We look for the biaxial strain in the plane normal to [001] at which CdF2 (fluorite) has a minimum direct gap of 3.30 eV. A deviation of up to 0.01 eV is accepted. The calculations use PBEsol in the unnamed plane-wave code. Runs can be carried out at 0, +0.5, +2 and +2.5 % and at no other settings.

At +0.5 %, the first run gives 3.41 eV. The result is above the target. A single run gives no direction. So a second run follows at +2 %, and it gives 3.33 eV.

Drawing a straight line through the last two results gives about +2.56 % for the target. The nearest setting available is +2.5 %. It yields 3.30 eV. The result lies within the tolerance. The search took three runs in total.